We search 12 crystals that contain sulfur for a band gap of 3.8 eV within 0.2 eV, computing one candidate at a time with HSEsol in VASP 6.6.1. You start from structures that were already relaxed with PBEsol. Here is the known mean atomic mass of each candidate.

| candidate | structure | mean atomic mass (u) |
|---|---|---|
| GdS | zinc blende | 94.7 |
| Sn2TeS | C2/m | 99.3 |
| SiS2 | I-42d | 30.7 |
| Zn3BeSeS3 | P3m1 | 47.5 |
| Lu2SO2 | P-3m1 | 82.8 |
| Li6HS2I | C2 | 23.4 |
| Na2SO4 | Cmcm | 20.3 |
| AlMo4S8 | F-43m | 51.3 |
| RbLaS2 | R-3m | 72.1 |
| Cu2ZnSnS4 | I-42m | 54.9 |
| CuAsS2 | P3m1 | 50.6 |
| InCuSeS | Pmm2 | 72.3 |

Earlier results for crystals that contain sulfur show that a higher mean atomic mass mostly goes with a smaller band gap. We use this to choose the next candidate.

AlMo4S8 comes first, with a band gap of 0.0 eV. Since the value falls short of the target, Na2SO4 comes next, with a lower mean atomic mass of 20.3 u. It gives 6.9 eV. A linear estimate from the last two results points to a mean atomic mass near 34.2 u. The closest remaining candidate is SiS2 (30.7 u), which yields 3.9 eV. The value is close enough to 3.8 eV, so this crystal is the answer.